**Searching elemental crystals for a chosen bulk modulus**

This search goes through 11 elemental crystals, calculating one bulk modulus at a time with r2SCAN in the unnamed plane-wave code, until one comes within 10 GPa of 185 GPa. The mean nearest-neighbour distance of each candidate is known from earlier calculations and is listed below.

```
candidate,structure,mean nearest-neighbour distance (Å)
Pd,fcc,2.76
Zr,fcc,3.21
Sc,hcp,3.23
C,I4/mmm,1.52
Ge,I4/mmm,2.45
Ru,hcp,2.64
Sc,P6/mmm,3.06
Ca,fcc,3.94
Mn,bcc,2.41
Cr,bcc,2.45
Si,R-3,2.35
```

For elemental crystals, a larger mean nearest-neighbour distance has mostly gone together with a lower bulk modulus in earlier results, and this helps us decide which candidate to try. The search starts with Mn, which gives 306 GPa. Too high. The next choice is Sc (P6/mmm), with a larger mean nearest-neighbour distance of 3.06 Å, and it yields 55 GPa. The linear estimate from the last two results is a mean nearest-neighbour distance of about 2.72 Å. The closest remaining candidate is Pd, with 2.76 Å, and it yields 185 GPa. With a result this close to 185 GPa, this crystal is the answer, found after three runs.